We have 12 crystals that contain fluorine and want one with a band gap of 5.99 eV, give or take 0.30 eV. Each candidate gets its own LDA calculation in GPAW 26.7.0. The atomic positions and cell shapes are relaxed beforehand with PBEsol. The search can draw on the mean atomic mass, known for all candidates and listed below.

```
candidate           mean atomic mass (u)
Sc3C2F (P-3m1)                      29.6
Ag3ClF2 (I4/mmm)                    66.2
Rb2LiRhF6 (P-3m1)                   39.5
YF3 (ReO3 type)                     36.5
KBe2BO3F2 (R32)                     17.1
NaF (rock salt)                     21.0
SrF2 (Pnma)                         41.9
ZrHfGa2P4F2 (Imm2)                  57.1
BaMnF6 (R-3m)                       38.3
CdF2 (P3_121)                       50.1
AgF (rock salt)                     63.4
Cs2SnF6 (P-3m1)                     55.4
```

Among crystals that contain fluorine, a higher mean atomic mass mostly goes with a smaller band gap, according to earlier results. The search uses this to pick its next candidate.

1. For Sc3C2F, the first candidate, the calculation returns 0.31 eV.
2. Too low. We turn to KBe2BO3F2, whose mean atomic mass is lower at 17.1 u, and obtain 5.96 eV.

With that, the search finds its crystal and ends.